Finding the pressure that gives NbSiAs (P4/nmm) a chosen lattice parameter a

At which pressure does the lattice parameter a of NbSiAs (P4/nmm) come to 3.43 Å, within 0.01 Å? This is answered with calculations using PBEsol in the unnamed code. The choice is limited to 0, 2, 4 and 6 GPa, because runs were possible only at these settings.

The first run, at 0 GPa, gives 3.47 Å. Up to this point the value was too high. It is known that pressure usually shortens the lattice parameters, so the search moved to 4 GPa and obtained 3.45 Å. Going in the same direction, the next run is at 6 GPa, since the last step was not large enough. The result is 3.43 Å. This is within the tolerance, so the search ended after three runs.